Looking for a target band gap among crystals that contain mercury

Goal: among 11 crystals that contain mercury, find one whose band gap is 1.806 eV, allowing 0.060 eV either way. We run PBE0 in VASP for one candidate at a time. The crystal structures had been relaxed with PBEsol before these calculations. For each candidate the mean atomic mass is already available:

```json
[
  {"candidate": "ZnCdHgS3 (P3m1)", "mean atomic mass (u)": 79},
  {"candidate": "Zn3HgTe2SeS (P3m1)", "mean atomic mass (u)": 95},
  {"candidate": "Zn3Hg3Te5Se (P31m)", "mean atomic mass (u)": 126},
  {"candidate": "HgPbTe2 (P6_3mc)", "mean atomic mass (u)": 166},
  {"candidate": "ZnHgSeS (R3m)", "mean atomic mass (u)": 94},
  {"candidate": "ZnCdHgSe3 (P3m1)", "mean atomic mass (u)": 103},
  {"candidate": "ZnHgSiSe2S2 (P-4)", "mean atomic mass (u)": 74},
  {"candidate": "CdHgTeS (P3m1)", "mean atomic mass (u)": 118},
  {"candidate": "MgHgSe2 (P3m1)", "mean atomic mass (u)": 96},
  {"candidate": "Hg6TeS5 (P31m)", "mean atomic mass (u)": 124},
  {"candidate": "ZnHgS2 (P3m1)", "mean atomic mass (u)": 83}
]
```

Among crystals that contain mercury, a higher mean atomic mass has mostly gone together with a smaller band gap in earlier results, which helps guide the choice here.

Our first calculation is for HgPbTe2. The result is 1.515 eV. Since that falls short, we go for a lower mean atomic mass. Zn3Hg3Te5Se, with a mean atomic mass of 126 u, gives 1.297 eV. Zn3Hg3Te5Se does not follow the rule of thumb: its result moved away from the target. So the mean atomic mass is not everything, and we continue. Since that falls short, we go for a lower mean atomic mass. MgHgSe2, with a mean atomic mass of 96 u, gives 1.846 eV. This is close enough to the target of 1.806 eV, so the search ends with this crystal after three runs.